## Setting the volume per atom of HfGe2SnO8 (Cmm2) by varying the biaxial strain in the (001) plane

At what biaxial strain in the (001) plane does the volume per atom of HfGe2SnO8 (Cmm2) reach 11.058 Å³, to within 0.020 Å³? We answer this with PBEsol calculations in VASP 6.6.1. Since calculations could be done at 0, +0.75, +1.5 and +2.25 % only, the question must be answered among these values.

The search opens with a run at 0 %, which gives 10.841 Å³. At present the result is too low. We know that stretching a crystal usually gives it more volume, and this points towards +1.5 %. That setting gives 11.066 Å³. This is within the tolerance, so the search ends here. If we interpolate between the runs, we find that precisely 11.058 Å³ corresponds to about +1.447 %.